Our question: at what biaxial strain in the (10-10) plane does the in-plane stress of SiC (P3m1) reach -7.128 GPa, within 1.000 GPa? We answer it with PBEsol calculations in VASP. The answer must come from the settings we can actually run. Those are -2.4, -1.2, +1.2 and +2.4 %, and only those.

We start at -2.4 %. The result is -14.181 GPa.

We are too low at the moment. Recall that more stretching needs more tensile stress. This points us to -1.2 %, which gives -6.835 GPa.

This is within the tolerance, and the search ends. In total we made two runs.

For the exact target of -7.128 GPa, interpolation between the runs gives about -1.25 %.